Which of the 11 crystals that contain magnesium has a minimum direct gap within 0.20 eV of 4.69 eV? I calculated the candidates in turn with PBEsol, using Quantum ESPRESSO 7.5. The table below gives the formation energy of the candidates, taken from earlier calculations.

```
candidate,formation energy (eV/atom)
Mg4Cd3Se3S4 (R3m),-1.01
Li2MgGeSe4 (I-42m),-0.87
CaMg2BiAs (P3m1),-0.72
SrMgF4 (R-3m),-3.61
MgCd3SeS3 (R3m),-0.79
Mg6ZnO7 (R-3m),-2.58
Mg2Zn2CdO5 (R3m),-1.82
Mg4Zn4Se3S5 (R3m),-1.02
Mg2HfSiO6 (Cc),-2.99
Mg4AsNCl2 (I-4m2),-1.01
MgZn6O7 (C2/m),-1.57
```

For crystals that contain magnesium, previous results indicate that the formation energy and the minimum direct gap tend to move in opposite directions: where the formation energy is higher, the minimum direct gap is mostly smaller. This informs the order of candidates.

The calculation for Mg4Zn4Se3S5, the first candidate, gives 1.74 eV.

The value is too low. Moving to a lower formation energy, the next candidate was Mg6ZnO7, with −2.58 eV/atom, and it gave 3.51 eV.

That is too low, so the next candidate should have a lower formation energy: Mg2HfSiO6, at −2.99 eV/atom. It gave 4.82 eV.

This crystal is therefore the one that was sought.